Screening crystals that contain bismuth for a target maximum zone-centre phonon frequency without LO shift

Which of 11 crystals that contain bismuth has a maximum zone-centre phonon frequency without LO shift of 242.2 cm⁻¹, to within 20.0 cm⁻¹? We calculate the maximum zone-centre phonon frequency without LO shift with PET-OMat-S in UPET, one candidate at a time. Earlier calculations have already provided the volume per atom for all candidates. They are collected in the following table.

| candidate | volume per atom (Å³) |
|---|---|
| TiCdBi2 (R-3m) | 26.51 |
| PdBi (NiAs type) | 23.27 |
| GaGeBiSe4 (I-4m2) | 25.37 |
| CaCuBi (P6_3mc) | 24.36 |
| TiAlBi2O6 (P4/mmm) | 11.77 |
| Fe2BiSbO6 (Cm) | 14.36 |
| AlBBiAs (R3m) | 22.64 |
| AlRu2BiO6 (R3) | 11.62 |
| LaBiS3 (P3m1) | 26.54 |
| Mg2TaBiN4 (I-4m2) | 12.42 |
| Ga4InBi5 (R3m) | 35.15 |

Among crystals that contain bismuth, a larger volume per atom has mostly gone together with a lower maximum zone-centre phonon frequency without LO shift in earlier results, and this guides our choice.

1. Our first candidate, Ga4InBi5, has a maximum zone-centre phonon frequency without LO shift of 170.2 cm⁻¹.
2. The result is below the target. We therefore try LaBiS3, with a smaller volume per atom of 26.54 Å³, and obtain 246.1 cm⁻¹.

That is close enough to the target of 242.2 cm⁻¹, so this crystal is our answer.